# Basal-plane lattice thermal conductivity at 300 K of CdAs2O6 (P-31m) as a function of pressure

We look for the pressure that brings the basal-plane lattice thermal conductivity at 300 K of CdAs2O6 (P-31m) to 12.0 W/(m K). A deviation of 0.2 W/(m K) is allowed. The method is PET-OMat-S, in UPET 0.3.1. We can run the calculation at 0, 1.5, 3 and 6 GPa only.

The calculation at 0 GPa comes first. It gives 11.0 W/(m K). The first value was too low, and it came from an end setting. Only one direction is open. The next run uses 3 GPa and gives 13.1 W/(m K). Draw a straight line through the last two results. It meets the target near 1.4 GPa. So the next run is at 1.5 GPa, which gives 12.0 W/(m K). That is close enough. The search took three runs.